Finding the pressure that gives ZnCdSe2 (P3m1) a chosen lattice parameter c

The aim is to find the pressure at which ZnCdSe2 (P3m1) has a lattice parameter c of 6.78 Å, to within 0.01 Å. Each trial setting is calculated with PBEsol using the unnamed plane-wave code. Runs are available at 0, 2, 4 and 6 GPa and at no other settings.

A first calculation at 6 GPa returns 6.68 Å. The value obtained so far is too low. Since pressure usually shortens the lattice parameters, the next run uses 4 GPa, which gives 6.72 Å. Since the last step helped but did not go far enough, we move on in the same direction to 0 GPa. The result is 6.83 Å. At 2 GPa, the available setting closest to the linear estimate of 1.8 GPa from the last two runs, the result is 6.77 Å. With this result inside the tolerance, we stop after four runs.

All runs discussed so far are collected in the following table, in the order they were carried out.

```
pressure (GPa),c (Å)
6,6.68
4,6.72
0,6.83
2,6.77
```